The aim is to set the biaxial strain in its plane so that PtSeS (single layer) reaches a minimum direct gap of 1.510 eV, to within 0.010 eV. Calculations with PW91 in GPAW are used for this. The calculations used structures already relaxed with a different method, PBEsol. Runs are only possible at -2, -1, 0, +1 and +2 %.

The first run is at 0 %. It gives 1.655 eV. That is too high. A second point is needed to see the trend. At -1 % the value is 1.713 eV. On a straight line through the last two results, the target lies at about +2.5 %. At +2 %, the nearest available setting, we get 1.504 eV. The result falls within the tolerance. No further runs are needed.